This section searches for the share of Ge replaced by Si that brings the mean nearest-neighbour distance of GeSnO4 (Immm) to 1.951 Å, within 0.005 Å. All runs use PBE in the unnamed code. The calculations are possible at 0, 25, 50, 75 and 100 % and at no other setting.

The first run, at 25 %, gives 1.921 Å. We are below the target but cannot yet tell which way to go, so we run at 75 % as well. This gives 1.869 Å. Since the last step moves the result away from the target, we turn around and run at 0 %. It yields 1.950 Å. The search stops here, with three runs in total, because this value matches 1.951 Å closely enough.